Setting pressure to reach a chosen volume per atom in MgGeO3 (R-3)

The aim is to find the pressure at which MgGeO3 (R-3) attains a volume per atom of 9.224 Å³ (tolerance 0.030 Å³). Calculations with PBEsol in VASP 6.6.1 are used to answer this. Calculations are available only at the following settings: 0, 4, 8 and 12 GPa.

The run at 0 GPa returns 9.778 Å³. At this stage the result is too high. It is known that pressure lowers the volume per atom. The search therefore moves to 4 GPa, where the value is 9.569 Å³. A linear estimate from the last two results places the target near 10.6 GPa. At 12 GPa, the closest setting available, the value is 9.212 Å³. The target is thereby reached within the tolerance, which ends the search after a total of three runs.